Our target is a strain normal to the plane of -1.86 % for TiRh (P4/mmm), within 0.40 %, and the setting to vary is the biaxial strain in the (001) plane. Each run is a CHGNet 0.3.0 calculation in the chgnet package. Only certain settings are open to the calculations here, namely -2, -1, +1 and +2 %.

The first run, at -1 %, gives 1.70 %.

So far the value is too high. Since a crystal that is stretched in a plane usually gets thinner across it, the next setting to try is +2 %, which gives -3.96 %.

The linear estimate from the two latest runs is about +0.9 %. Running at +1 %, the nearest possible setting, gives -1.90 %.

Close enough to the target of -1.86 %, that result ends the search.